Selection of a crystal with a target density from crystals that contain nitrogen

A density of 4.0 g/cm³, within 0.4 g/cm³, is the target of this search among 12 crystals that contain nitrogen. For each candidate, the density is obtained from a separate PBEsol calculation in GPAW. The mean atomic mass of each candidate is already known and is listed in the following table.

| candidate | structure | mean atomic mass (u) |
|---|---|---|
| ZrHf2TiN4 | Cmmm | 69 |
| W2N | R-3m | 127 |
| YSc2InN4 | Cmme | 44 |
| HfTaCN | P4/mmm | 96 |
| Be3NF3 | Pm-3m | 14 |
| AlBN2 | P3m1 | 16 |
| Ti2PbCN2 | P3m1 | 57 |
| AlGa2N3 | I-4m2 | 35 |
| VWN2 | Amm2 | 66 |
| ScAlN2 | Pmmn | 25 |
| Hf3Si2GeN8 | Pm | 55 |
| TiV2N | P4/nmm | 41 |

The choice of candidates is guided by earlier results for crystals that contain nitrogen, in which a higher mean atomic mass mostly goes with a higher density.

For VWN2, the first candidate, the calculated density is 11.8 g/cm³.

The last result exceeds the target. A candidate with a lower mean atomic mass is therefore calculated: Be3NF3 (14 u), which yields 3.3 g/cm³.

Drawing a straight line through the last two points, the target should sit near a mean atomic mass of 18 u. AlBN2 is nearest among those left, with 16 u, and comes out at 3.3 g/cm³.

The last result falls short of the target. A candidate with a higher mean atomic mass is therefore calculated: ScAlN2 (25 u), which yields 4.2 g/cm³.

With this result inside the tolerance, the crystal is identified as the one sought, after four runs.